Using PBE in CP2K 2026.2, I searched for the biaxial strain in the (001) plane that gives CoNi2PtSi4 (P2_1/m) a volume per atom of 12.829 Å³, within 0.020 Å³. The available settings are -1.6, -0.8, 0, +0.8 and +1.6 %, and I have no runs between them.

Starting at 0 %, I get 12.945 Å³. The last result was too high. Since stretching a crystal usually gives it more volume, the target lies toward -0.8 %, and that run gave 12.829 Å³. This is within the tolerance, so I stopped after two runs.